### Selecting a crystal by formation energy among crystals that contain niobium

Which of 11 crystals that contain niobium has a formation energy of −0.39 eV/atom, within 0.05 eV/atom? The formation energy is calculated with PET-MAD-S 1.6 in UPET, one candidate at a time.

Each candidate's mean nearest-neighbour distance, known from earlier calculations, is given in the following table.

| candidate | structure | mean nearest-neighbour distance (Å) |
|---|---|---|
| Nb6AlBi | Pm-3 | 2.637 |
| TaNbVN3 | P-6m2 | 2.164 |
| Nb3Cu | Cmmm | 2.701 |
| K4TaNb3S12 | R3m | 2.507 |
| NbMo2N3 | P6_322 | 2.192 |
| ZrNb5N6 | P-6m2 | 2.213 |
| Zr2NbRuN4 | Cmmm | 2.222 |
| TiNbAl5Mo | P4/mmm | 2.755 |
| TaNbMo3 | Cm | 2.748 |
| NbVSi2 | Immm | 2.505 |
| HfNb2MoC4 | C2/m | 2.225 |

For crystals that contain niobium, earlier results indicate that the formation energy is mostly higher where the mean nearest-neighbour distance is larger, which informs the choice of candidate.

TaNbVN3 is the first candidate. Its formation energy is −1.33 eV/atom. Too low. Next comes Nb6AlBi, whose mean nearest-neighbour distance is larger at 2.637 Å, and it gives −0.15 eV/atom. From a linear estimate through the last two results, the target lies near a mean nearest-neighbour distance of 2.541 Å. The closest remaining candidate is K4TaNb3S12, at 2.507 Å, giving −1.23 eV/atom. After three runs, no crystal matching the target of −0.39 eV/atom was found. The results and the search rule place the required mean nearest-neighbour distance between 2.507 Å and 2.637 Å. No remaining candidate lies in this interval. Closest so far: Nb6AlBi, with −0.15 eV/atom.